The goal is to find the strain along [1-100] under uniaxial stress at which the mean nearest-neighbour distance for BN (P-6m2) comes to 1.4178 Å, within 0.0020 Å. I ran GFN1-xTB calculations in tblite 0.8.0 at several settings. Only -4.5, -3, -1.5 and 0 % are available as settings for the runs, so intermediate values can't be checked directly.

Starting at 0 %, the result is 1.4462 Å. As the value is too high and stretching a crystal usually moves its atoms apart, the search shifts to -3 %. That run gave 1.4185 Å. That sits within the tolerance of the target, so no further runs are needed. Total: two runs.